Among 13 crystals that contain zinc, which one comes to a volume per atom of 41.85 Å³, within 0.80 Å³? To find out, SevenNet-l3i5+D3(BJ) calculations are run in SevenNet 0.13.0, one crystal at a time.

We already have the mean atomic mass for all candidates, as listed here.

| candidate | structure | mean atomic mass (u) |
|---|---|---|
| Zn3HgTe4 | P3m1 | 113 |
| Zn3PbTe2Se2 | Cm | 102 |
| Mg3ZnO4 | C2/m | 25 |
| HfZn4SiO8 | I-4 | 43 |
| MgZn4CdTe6 | Cm | 97 |
| Zn3CdHgS5 | R3m | 67 |
| HgZnTe2 | R3m | 130 |
| ZnPb3Te4 | P-43m | 150 |
| Na2HfZnO4 | C2/m | 44 |
| ZnTe | zinc blende | 96 |
| SrZn3O4 | R-3m | 43 |
| ZnCd2HgS4 | Pm | 77 |
| ZnCdSeS | R3m | 72 |

For crystals that contain zinc, earlier results suggest that mean atomic mass and volume per atom rise together: a higher mean atomic mass usually means a larger volume per atom. This is how the candidates are chosen.

The search begins with ZnTe, whose volume per atom is 28.32 Å³. The value falls short, so the next choice is ZnPb3Te4, with a higher mean atomic mass of 150 u. It comes out at 41.84 Å³. That matches the target 41.85 Å³ within the tolerance, and the search ends after two runs.